Finding a crystal with a target Young's modulus among crystals that contain carbon

This section identifies a crystal among 10 crystals that contain carbon whose Young's modulus equals 48.4 GPa within 10.0 GPa. Each candidate is calculated in turn with MACE-MPA-0 in MACE.

Earlier calculations give the following values of volume per atom for the candidates.

```
candidate  structure  volume per atom (Å³)
Si11Sn3C2         Cm                  19.7
Ta3Nb3CN5         Pm                  11.6
ZrTaCN          P3m1                  11.7
ZrHf5C2N4      P-3m1                  12.1
Sn3Pb2C5          C2                  17.1
HfTa2C3       I4/mmm                  11.6
Nb2RuC      P6_3/mmc                  14.1
GePb3C2           Cm                  22.7
HfSi5C6           Pm                  11.4
TiNb2CN2      I4/mmm                  10.7
```

The choice of candidates follows a trend seen in earlier results for crystals that contain carbon. In these, a larger volume per atom usually comes with a lower Young's modulus. The first candidate is Sn3Pb2C5, whose Young's modulus comes out at 101.8 GPa. The value exceeds the target. We therefore choose Si11Sn3C2, whose volume per atom is larger at 19.7 Å³, and obtain 74.4 GPa. From a straight line through the two most recent results, the target corresponds to a volume per atom of about 22.2 Å³. The closest remaining crystal is GePb3C2 (22.7 Å³), with a result of 44.1 GPa. The crystal thus meets the target of 48.4 GPa, and no further candidate is needed.